Which of 9 crystals of space group C2/m has a volume per atom of 10.53 Å³, within 0.40 Å³? The volume per atom is calculated for one candidate at a time with MACE-MPA-0 in MACE 0.3.16. The candidates and their known mean atomic masses:

<table>
<tr><th>candidate</th><th>mean atomic mass (u)</th></tr>
<tr><td>Li7InO4</td><td>18.95</td></tr>
<tr><td>CuAg</td><td>85.71</td></tr>
<tr><td>TaAsO</td><td>90.62</td></tr>
<tr><td>Zr4VCr2N7</td><td>44.13</td></tr>
<tr><td>Ni3Cu2Sn2</td><td>77.23</td></tr>
<tr><td>NaLiTi2O4</td><td>23.71</td></tr>
<tr><td>ScZnAu6</td><td>161.52</td></tr>
<tr><td>KTl2Bi3S6</td><td>105.60</td></tr>
<tr><td>Nb2Mo3</td><td>94.73</td></tr>
</table>

Among crystals of space group C2/m, a higher mean atomic mass has mostly gone with a larger volume per atom in earlier results, and the search uses this.

1. We begin with CuAg. Its volume per atom comes out as 15.11 Å³.
2. The result lies above the target. A crystal with a lower mean atomic mass comes next, Zr4VCr2N7 (44.13 u), and gives 10.87 Å³.

With this result, the crystal fits the target of 10.53 Å³, and no further candidates are needed. The search took two runs.